**MgZnO2 (R3m): the biaxial strain in the (0001) plane required for a given mean nearest-neighbour distance**

What biaxial strain in the (0001) plane brings the mean nearest-neighbour distance of MgZnO2 (R3m) to 1.985 Å, within 0.001 Å? This was settled by calculations with WC, using SIESTA 5.4.2. Calculations are restricted to the settings 0, +0.5, +1 and +1.5 %, and no others can be run.

A first run was made at 0 % and gave 1.976 Å. The run so far gave a value that is too low, and stretching a crystal usually moves its atoms apart. This points towards +1 %, which was run next and gave 1.983 Å. A linear estimate from the last two runs puts the target at about +1.29 %, so the nearest setting available, +1.5 %, was used next. It gave 1.985 Å. The search was finished after three runs: at +1.5 %, 1.985 Å was obtained, which meets the target of 1.985 Å.